# Screening crystals that contain ruthenium for a target formation energy

The search covers 12 crystals that contain ruthenium for a formation energy of −0.3069 eV/atom ± 0.0700 eV/atom. Each candidate is calculated separately with PBE in Quantum ESPRESSO 7.5. Mean atomic mass is already known for each candidate:

| candidate | structure | mean atomic mass (u) |
|---|---|---|
| Ta2Ru2CN3 | P3m1 | 77 |
| AgRu | R-3m | 104 |
| Ca3Ru2O7 | I4/mmm | 36 |
| CoRu5Mo2 | Amm2 | 95 |
| Al5Cu5Ru2 | R3 | 55 |
| NbRu3O8 | R-3 | 44 |
| Fe4PdRu | Cmme | 72 |
| Ti7Al4Ru3 | P4mm | 53 |
| VRuN | I-4m2 | 55 |
| Al2AgPtRu2 | P4mm | 93 |
| HgRu3C | Pm-3m | 103 |
| AlRu2BiO6 | R3 | 53 |

For crystals that contain ruthenium, earlier results link a higher mean atomic mass to a higher formation energy in most cases. This trend guides which candidate comes next.

Candidate one, Ca3Ru2O7, yields −1.9215 eV/atom. The value is too low. Al2AgPtRu2, whose mean atomic mass is higher at 93 u, gives −0.2615 eV/atom. That meets the target within the tolerance. This crystal is the one sought, and the search ends here.